Which of 8 crystals that contain cobalt has a longitudinal speed of sound of 6.53 km/s, within 0.08 km/s? The longitudinal speed of sound was calculated for one candidate at a time with MACE-MPA-0 in MACE 0.3.16.

Earlier calculations provide the mean nearest-neighbour distance for every candidate, as given in the following table.

```
candidate	structure	mean nearest-neighbour distance (Å)
Ti2NbCo8Cu	Pmm2	2.4682
Al5CoAg	Cm	2.5447
CoCuPt2	P2/m	2.6586
Co2NiRuSi8	P4/mmm	2.3340
V2CoRuSi2	Pmn2_1	2.3830
Nb2CoSi2	Immm	2.4177
ScCoPd	Imma	2.6279
FeCo2Ni	Pmm2	2.4900
```

For crystals that contain cobalt, earlier results indicate that the longitudinal speed of sound is mostly lower where the mean nearest-neighbour distance is larger. The choice of candidates follows this tendency.

For Ti2NbCo8Cu, the first candidate, the calculated longitudinal speed of sound is 6.06 km/s.

As the result falls short of the target, the search moves to a smaller mean nearest-neighbour distance. The next candidate, V2CoRuSi2 (2.3830 Å), yields 6.56 km/s.

The result falls within the tolerance, so this crystal is the one that was looked for, and the search ends after two runs.